Finding a crystal with a given change in volume per atom among rhenium-doped crystals

The search covers 9 rhenium-doped crystals. Sought: a change in volume per atom of 0.30 % within 0.07 %, calculated with PBEsol in VASP 6.6.1, one candidate per run. Known distance to the site's neighbours per candidate, taken from previous calculations:

```
candidate  crystal structure                      defect  mean distance to neighbours (Å)
CrSi2                 P6_222  Re-doped, cell of 27 atoms                            2.552
AlRu2Mo              Heusler  Re-doped, cell of 32 atoms                            2.619
ZnS                   P6_3mc  Re-doped, cell of 36 atoms                            2.291
MoSiGe                  I4mm  Re-doped, cell of 27 atoms                            2.655
Cu2ZnSnS4                I-4  Re-doped, cell of 32 atoms                            2.228
TiN                rock salt  Re-doped, cell of 32 atoms                            2.139
WMo2Si6                 C222  Re-doped, cell of 36 atoms                            2.613
NbSbTe4                 P2/m  Re-doped, cell of 24 atoms                            2.706
Li2NbBiO6                 R3  Re-doped, cell of 40 atoms                            1.914
```

The choice of candidate relies on earlier results for rhenium-doped crystals, in which a larger distance to the site's neighbours mostly came with a smaller change in volume per atom.

Starting with Re-doped NbSbTe4, the change in volume per atom comes out as -1.49 %.

Being below the target, this result points to a crystal with a smaller distance to the site's neighbours. Re-doped ZnS, whose distance to the site's neighbours is 2.291 Å, gives -0.08 %.

From a linear estimate the target lies at a distance to the site's neighbours of about 2.179 Å. Re-doped TiN, with 2.139 Å, comes nearest of those left and gives 0.28 %.

The target was 0.30 %, and this crystal meets it. Search stopped after three runs.